I have 13 crystals of space group Cm that contain sulfur to choose from and want one with a density of 4.384 g/cm³, within 0.050 g/cm³. The density is calculated with PBE+D3(BJ) in SIESTA 5.4.2, candidate by candidate.

I do not need to calculate the mean atomic mass. It is known for all candidates and listed here.

```
candidate,mean atomic mass (u)
In4Se3S,91.03
GaIn2Se2S,81.56
Zn10TeSe8S,72.26
AlGa2In3Se4S2,74.24
Mg4Cd2Te3Se2S,74.57
AlGaInSe2S,66.92
Ga3In3Se4S2,77.80
Mg2Zn2Cd2SO5,43.02
Al3In3Se4S2,67.12
Cd3TeSeS,95.98
Al2GaSe2S,52.28
Cd6Te3Se2S,103.94
Al3Ga2InSe4S2,59.60
```

I choose the next candidate using a trend from earlier results: in crystals of space group Cm that contain sulfur, a higher mean atomic mass mostly comes with a higher density.

My first calculation is for Cd3TeSeS, and it gives 5.378 g/cm³. That is too high, so I turn to a crystal with a lower mean atomic mass: AlGaInSe2S, whose mean atomic mass is 66.92 u. It gives 4.397 g/cm³. This is the crystal I was looking for, so the search ends here.